Which of 12 crystals with the zinc-blende structure has a density of 2.25 g/cm³, within 0.10 g/cm³? The density is calculated with SevenNet-0 in SevenNet 0.13.0, one candidate at a time. For each candidate, the mean atomic mass is known in advance:

| candidate | mean atomic mass (u) |
|---|---|
| FeN | 35 |
| MgTe | 76 |
| CuI | 95 |
| InBi | 162 |
| AlP | 29 |
| ScN | 29 |
| TiN | 31 |
| GaN | 42 |
| LaAs | 107 |
| TiTe | 88 |
| CdTe | 120 |
| TiGe | 60 |

Earlier results for crystals with the zinc-blende structure show that those with a higher mean atomic mass mostly have a higher density. This trend guided the choice of candidates. InBi comes first and gives a density of 6.69 g/cm³. This is too high, so a crystal with a lower mean atomic mass is next: AlP, at 29 u. It gives 2.31 g/cm³. The search ends with this crystal, which meets the target of 2.25 g/cm³ after two runs.